Target band gap for Mg2ZnO3 (P-3m1): search over strain along [0001] under uniaxial stress

At which strain along [0001] under uniaxial stress does the band gap of Mg2ZnO3 (P-3m1) come to 3.78 eV, within 0.01 eV? Calculations with r2SCAN in the unnamed code are used to answer this. Calculations are available only at the following settings: -1.6, -0.8, 0, +0.8 and +1.6 %.

Run 1 is made at -1.6 % and gives 4.00 eV. The first run used the extreme setting at one end of the available range, and its value was already too high. Only settings on one side of it could therefore bring the value down, and the next run used -0.8 %, which gave 3.95 eV.

From a straight line through the two latest runs, the target lies at about +1.92 %. The nearest setting available is +1.6 %. It gives 3.78 eV. The result agrees with the target of 3.78 eV within the tolerance, so no further runs were made.